The target is a band gap of 1.317 eV, with a tolerance of 0.060 eV. We compute candidates from 13 crystals of space group I-4m2 one after the other, using PBE in Elk 10.4.9. We take the crystal structures as relaxed with PBEsol and do not relax them again. The mean atomic mass is already known for every candidate. The table lists it:

```
candidate  mean atomic mass (u)
Ga3Sb2As                   87.9
CaMnFeP2                   42.6
In2CuAsS2                  72.0
In3AsP2                    80.2
AlIn2Sb3                  103.7
TiSi2C3                    23.3
SrNiAgAs2                  80.8
BaLiGaP2                   55.2
NaLiLu2O4                  55.5
Si2Sn                      58.3
Ca4SbBr2N                  57.0
Ga2InP3                    57.9
Si3GeSn2                   65.7
```

Among crystals of space group I-4m2, a higher mean atomic mass has mostly gone together with a smaller band gap in earlier results, and the search makes use of this. The search opens with SrNiAgAs2. Its band gap is 0.000 eV. To raise the result, we pick Ca4SbBr2N, whose mean atomic mass is lower at 57.0 u. The calculation gives 1.399 eV. Drawing a straight line through the last two results, we expect the target at a mean atomic mass of about 58.4 u. The nearest candidate left is Si2Sn (58.3 u), which yields 0.242 eV. This is too low, so we take a crystal with a lower mean atomic mass next: Ga2InP3, whose mean atomic mass is 57.9 u. It gives 1.227 eV. The search ends here without a match. The results so far and the search rule place the wanted mean atomic mass between 57.0 u and 57.9 u, but none of the untried candidates falls in that range. The closest value comes from Ca4SbBr2N, at 1.399 eV.